Goal: a Fermi velocity of 3.775 ×10⁵ m/s ± 0.010 ×10⁵ m/s for Co (hcp), by varying the pressure. Calculations: r2SCAN, Quantum ESPRESSO. Each structure was first relaxed with PBEsol. Runs can be made at 0, 5, 10, 15 and 20 GPa only.

A first run at 10 GPa yields 3.848 ×10⁵ m/s. The value exceeds the target. A second run at 0 GPa, to find the direction, gives 3.728 ×10⁵ m/s. A straight line through the last two runs reaches the target near 3.9 GPa. The nearest available setting, 5 GPa, gives 3.774 ×10⁵ m/s. This is within the tolerance of the target, so the search ends.

The table lists every run above in order of execution.

| pressure (GPa) | mean Fermi velocity (×10⁵ m/s) |
|---|---|
| 10 | 3.848 |
| 0 | 3.728 |
| 5 | 3.774 |